Here we want to know what biaxial strain in its plane brings the film height of GeBiSbTe4 (single layer) to 11.36 Å, within a tolerance of 0.01 Å. Each step is a calculation with revPBE using GPAW. In this tutorial, the only settings we can run are -0.5, 0, +0.5 and +1 %.

Starting at +0.5 %, the result is 11.30 Å. The value is too low. To learn which way to move, we need a second point, so we run at 0 % and get 11.35 Å. Since this lies within the tolerance, no further runs are needed.